One by one, 11 crystals of space group C2/m can be calculated with MACE-MPA-0 in MACE. The question is which of them has a maximum zone-centre phonon frequency without LO shift of 360.47 cm⁻¹, within 20.00 cm⁻¹. From earlier calculations, the mean nearest-neighbour distance of each candidate is already known:

| candidate | mean nearest-neighbour distance (Å) |
|---|---|
| Zr2TiSiO8 | 1.896 |
| TaGaN2O | 1.944 |
| Ni5Au2 | 2.585 |
| Ta2NbAl9 | 2.663 |
| Mn4CdO8 | 2.003 |
| AlAuS2 | 2.457 |
| HfNb | 2.856 |
| LuAlS3 | 2.438 |
| Ti2Mo5 | 2.713 |
| Pt3Te2Se4 | 2.571 |
| HfNbO4 | 2.043 |

Within crystals of space group C2/m, earlier results link a larger mean nearest-neighbour distance to a lower maximum zone-centre phonon frequency without LO shift in most cases. That link steers the choice.

For Ni5Au2, the first candidate, the result is 210.53 cm⁻¹. The value falls short, which calls for a smaller mean nearest-neighbour distance. Next comes AlAuS2, with 2.457 Å, and it yields 374.25 cm⁻¹. That is close enough to the target to end the search, after two runs, with this crystal.